We sought the biaxial strain in the (0001) plane at which the strain normal to the plane of LaYO3 (P-3m1) reached 1.995 % to within 0.200 %, using LDA calculations in the unnamed code. Runs were possible only at -1.6, -0.8, +0.8 and +1.6 %.

At +0.8 %, the first result was −1.006 %.

So far the value had been too low. As a crystal that is stretched in a plane usually gets thinner across it, the search continued at −0.8 %, where the result was 0.987 %.

Following a straight line through the previous two runs to about −1.61 %, we ran at the nearest setting, −1.6 %, and obtained 1.937 %.

This was within the tolerance, and the search ended after three runs.